**Search among crystals that contain sodium for a wanted mean nearest-neighbour distance**

The question was which of 12 crystals that contain sodium would give a mean nearest-neighbour distance of 2.92 Å, with a tolerance of 0.04 Å. Candidates were calculated one after the other with PET-OMat-S in UPET 0.3.1.

The known mean atomic mass of each candidate is given below.

| candidate | mean atomic mass (u) |
|---|---|
| Na3SbO4 (P-43n) | 31.8 |
| KNaTe (P4/nmm) | 63.2 |
| Na5I2Cl3 (C2/m) | 47.5 |
| Na9Ga4 (Cmcm) | 37.4 |
| Na2ZnGe (F-43m) | 46.0 |
| NaGaSe2 (I-42d) | 62.7 |
| Na4MnNiCl8 (P2/m) | 34.9 |
| Ba2NaLiPd2H6 (P-3m1) | 43.6 |
| NaMoO3 (R-3c) | 33.4 |
| K2NaAlP2 (Ibam) | 31.7 |
| Na2CuF4 (P2_1/c) | 26.5 |
| NaLi5S6 (Amm2) | 20.8 |

For crystals that contain sodium, earlier results had shown that the mean atomic mass and the mean nearest-neighbour distance mostly rose together, with a higher mean atomic mass giving a larger mean nearest-neighbour distance. We relied on this when choosing. The calculation for the first candidate, Ba2NaLiPd2H6, gave 2.05 Å. The value fell short of the target, so the search turned to a crystal with a higher mean atomic mass, KNaTe at 63.2 u. The result was 3.29 Å. The result was above the target, and we moved to a lower mean atomic mass with Na5I2Cl3 (47.5 u), which gave 2.90 Å. With this result close enough to 2.92 Å, the search among the crystals was complete.